With PET-OMat-S in UPET 0.3.1, the volume per atom of 12 crystals of space group C2/m is calculated in turn to find one within 0.40 Å³ of 17.88 Å³. For all candidates the mean atomic mass is known beforehand:

| candidate | mean atomic mass (u) |
|---|---|
| Ti3Mo4 | 75.34 |
| ZrHf3Ti2N6 | 67.21 |
| Hf2Ti5N7 | 49.60 |
| TaW4 | 183.26 |
| Cr3Te4 | 95.20 |
| Al3NiPtRu | 72.63 |
| Fe4Ni3 | 57.07 |
| SiC | 20.05 |
| WSi3O8 | 33.01 |
| Zn5Ni4Pt | 75.68 |
| Si3Ge2SnN8 | 32.88 |
| Zr2Hf2CuAu | 133.32 |

Among crystals of space group C2/m, a higher mean atomic mass mostly goes with a larger volume per atom, according to earlier results. The search uses this. The first candidate is Cr3Te4, with a volume per atom of 24.89 Å³. The value is too high, so Si3Ge2SnN8 is tried next for its lower mean atomic mass of 32.88 u. It gives 9.86 Å³. Linear estimate from the last two results: a mean atomic mass of about 66.13 u. Next is ZrHf3Ti2N6, nearest at 67.21 u, giving 11.14 Å³. That is too low, so a crystal with a higher mean atomic mass comes next: Zn5Ni4Pt, with 75.68 u. It gives 12.62 Å³. Of all four runs, the one closest to the goal was that of Zn5Ni4Pt, at 12.62 Å³. By the results so far and the guiding rule, the crystal sought should have a mean atomic mass between 75.68 u and 95.20 u, yet no candidate still untried lies there, and the search ends.